Our aim was to tune the share of Ag replaced by Pd until the lattice parameter a of Ag (fcc) came within 0.01 Å of 4.05 Å. All runs were done in UPET with PET-OMAD-S. Our choice was restricted to the settings we could actually run, which were 0, 25, 50, 75 and 100 %.

We started at 25 % and got 4.00 Å.

That falls short of the target. To find out which direction helps, we made a second run at 50 % and got 3.96 Å.

The direction was wrong. On the other side, at 0 %, the result is 4.05 Å.

We stopped here, since this result is within the tolerance. In total the search took three runs.